We searched among 11 crystals that contain selenium for one with an effective hole mass of 0.149 mₑ, within 0.020 mₑ, calculating the effective hole mass of one candidate at a time with PBE in VASP. Earlier calculations had given the band gap for every candidate. These values are collected in the following table.

```
candidate	structure	band gap (eV)
Zn4TeSe2S	I-4	1.151
BaPbSeS	R3m	1.689
Ge4Te3Se	R3m	0.385
GaSbSe3	Cc	1.112
Ge8Sn4Te8SeS3	P3m1	0.545
Mg2ZnHgTe3Se	Aem2	0.851
Cd7HgSe2S6	Cm	0.617
Mg4TeSe3	P-43m	2.086
Ga4SeS5	P1	1.408
MnZnCd2Se4	Cm	0.336
ZnCd5Se6	R3	0.595
```

Earlier data on crystals that contain selenium showed a larger band gap mostly paired with a larger effective hole mass. The next candidate was chosen with this in mind.

The search started with Ga4SeS5. Its effective hole mass was 0.569 mₑ.

Being too high, the result led to the choice of Cd7HgSe2S6, a crystal with a smaller band gap of 0.617 eV, which yielded 0.229 mₑ.

According to a straight line through the two latest points, the target corresponded to a band gap near 0.431 eV. We chose Ge4Te3Se, whose band gap of 0.385 eV came closest, and obtained 0.099 mₑ.

The linear estimate from the last two runs was a band gap of about 0.474 eV. Among the crystals left, Ge8Sn4Te8SeS3, at 0.545 eV, was nearest, and its calculation gave 0.163 mₑ.

The value was close enough to 0.149 mₑ, and the search stopped with this crystal.